Screening of crystals that contain tin for a chosen density

The task was to identify, among 9 crystals that contain tin, a crystal with a density of 17.44 g/cm³ ± 0.10 g/cm³. I calculated candidates one by one using PET-OMat-S in UPET 0.3.1. Known mean atomic mass of the candidates:

```
candidate,structure,mean atomic mass (u)
CuSn,NiAs type,91.13
Si8GeSn6C,Cm,63.85
NiCu2Sn,P-6m2,76.12
HgSnSe,Cmme,132.76
Cd4SnSe5,I4/mmm,96.32
ZrCuSn2,P4/nmm,98.05
Ge4SnTe4S,Cm,95.17
CaZrSi2Sn2,Imm2,70.82
Pt6GeSn,P4/mmm,170.23
```

To choose among the candidates, I rely on earlier results for crystals that contain tin, which show that those with a higher mean atomic mass mostly have a higher density.

I began with HgSnSe, whose density I calculated as 7.54 g/cm³. To bring the value up, I picked Pt6GeSn, with a higher mean atomic mass (170.23 u), and got 17.49 g/cm³. The calculation for Pt6GeSn gave 17.49 g/cm³, which meets the target of 17.44 g/cm³. The search took two runs.